Biaxial strain in the (0001) plane as a control on the density of Cr2WMoN4 (P3m1)

This search looks for the biaxial strain in the (0001) plane that brings the density of Cr2WMoN4 (P3m1) to 10.025 g/cm³ within 0.020 g/cm³. All runs use PBE in VASP. Only the settings -3, -2, -1 and 0 % were available for the runs.

The first run, at 0 %, gives 9.877 g/cm³. With the value too low, the choice of the next setting follows from the fact that stretching a crystal usually lowers its density. It is −2 %, with a result of 10.183 g/cm³.

Drawing a straight line through the last two results puts the target at about −1.0 %. Of the available settings, −1 % is nearest, and it gives 10.028 g/cm³. This is within the tolerance, and the search ends after three runs.